Among 9 crystals of the NiAs type, one with a maximum atomic spin moment of 4.62 μB within 0.10 μB is sought. Candidates are calculated one after the other with PBE using VASP 6.6.1. Previous calculations have established the mean nearest-neighbour distance of each candidate. The table below presents these values.

| candidate | mean nearest-neighbour distance (Å) |
|---|---|
| TiCu | 2.479 |
| NiPd | 2.633 |
| VSe | 2.613 |
| MnPd | 2.706 |
| AlCo | 2.488 |
| CoIr | 2.602 |
| CrSb | 2.742 |
| CoCu | 2.494 |
| DyBi | 3.238 |

In selecting candidates, use is made of the observation, based on earlier results for crystals of the NiAs type, that a larger mean nearest-neighbour distance is mostly associated with a larger maximum atomic spin moment.

For VSe, the first crystal considered, the maximum atomic spin moment comes out as 1.99 μB. To raise the result, a candidate with a larger mean nearest-neighbour distance is selected, namely DyBi (3.238 Å). It yields 4.60 μB. With this result, the crystal sought has been found, the target of 4.62 μB having been met after two runs.